## Tuning the volume per atom of TiTe (WC type) by varying the share of Ti replaced by Hf

At what share of Ti replaced by Hf does the volume per atom of TiTe (WC type) reach 23.12 Å³, to within 0.10 Å³? We answer this with calculations using r2SCAN in the unnamed code. The set of available settings is limited to 0, 33.3, 50, 83.3 and 100 %.

Starting at 33.3 %, we obtain 22.13 Å³.

This is too low. With only one run it is not clear which way to go, so a second run is made at 0 %. It gives 21.25 Å³.

From a straight line through the two most recent points, the target lies near 71 %. At 83.3 %, the nearest available setting, the result is 23.14 Å³.

That is within the tolerance, so 83.3 % is the answer, with a value of 23.14 Å³.